Which biaxial strain in the (100) plane gives the wanted strain normal to the plane for Pt2Se3S (Cm)

The question was which biaxial strain in the (100) plane brings the strain normal to the plane of Pt2Se3S (Cm) to -2.19 %, give or take 0.20 %. I answered it with PBE+D3(BJ) runs in GPAW. The calculations can only be done at -1.6, -0.8, +0.8 and +1.6 %, so those are the values to pick from.

I began with a run at -0.8 %. It came out at 1.19 %. So far the value is too high. Since a crystal that is stretched in a plane usually gets thinner across it, the next setting should be +1.6 %. It gives -2.15 %. This lies within the tolerance of the target. The search took two runs.